Which of 10 crystals that contain iron has a formation energy of −2.02 eV/atom, within 0.08 eV/atom? We calculate the formation energy with PBEsol in GPAW, one candidate at a time.

For every candidate the mean atomic mass is already known. The table gives it.

| candidate | structure | mean atomic mass (u) |
|---|---|---|
| Fe3Co2Ni6Pd | Pm | 62.00 |
| Mn2FeCu4Pt | Pmm2 | 76.87 |
| Ti2FeSeS3 | Cm | 46.68 |
| FeCoNiPd | Pm | 69.97 |
| Fe3Ag3Se4 | Cm | 80.70 |
| Sc2FeSbO6 | Cm | 36.35 |
| Fe6Si3Ge2Sn | P3m1 | 56.94 |
| FeRhSi | P-62m | 62.28 |
| Fe2CoPt | Pmm2 | 91.43 |
| Fe4Co | I4/m | 56.46 |

The choice of candidates draws on earlier results for crystals that contain iron: within this group, a higher formation energy mostly accompanies a higher mean atomic mass.

For FeCoNiPd, our first candidate, the calculation yields 0.03 eV/atom.

We are above the target and move to Sc2FeSbO6, whose mean atomic mass of 36.35 u is lower. This gives −2.26 eV/atom.

Too low a value calls for a higher mean atomic mass. With 46.68 u, Ti2FeSeS3 fits, and its calculation yields −1.19 eV/atom.

After three runs, the search ends without a match. The results so far, together with the rule that guides the search, place the wanted crystal at a mean atomic mass between 36.35 u and 46.68 u, but none of the untried candidates falls in that range. The closest result belongs to Sc2FeSbO6, at −2.26 eV/atom.